Screening crystals that contain zinc for a target Fermi velocity

Which of 11 crystals that contain zinc has a Fermi velocity of 4.462 ×10⁵ m/s, within 0.300 ×10⁵ m/s? We calculate the Fermi velocity for one candidate at a time with LDA in FLEUR. The table below lists the known mean atomic mass for every candidate.

| candidate | structure | mean atomic mass (u) |
|---|---|---|
| Li3Zn | Fm-3m | 22 |
| ZnPtSi2 | P-3m1 | 79 |
| ZnPt3 | Cu3Au type | 163 |
| LiZn | P4/mmm | 36 |
| ZnPtSn2 | P-3m1 | 124 |
| LiZn | CsCl type | 36 |
| LiZn | R-3m | 36 |
| ZnPtGe2 | P-3m1 | 101 |
| ZnNiPt2 | C2/m | 129 |
| LiZn | Fd-3m | 36 |
| ZnAl | P4/mmm | 46 |

Among crystals that contain zinc, a higher mean atomic mass mostly goes with a lower Fermi velocity, according to earlier results. The search uses this to choose among the candidates.

The first candidate is ZnPtGe2, with a Fermi velocity of 7.805 ×10⁵ m/s.

To bring the result down toward the target, we choose a higher mean atomic mass: ZnPt3 with 163 u, giving 4.619 ×10⁵ m/s.

This meets the target of 4.462 ×10⁵ m/s, and the search stops after two runs.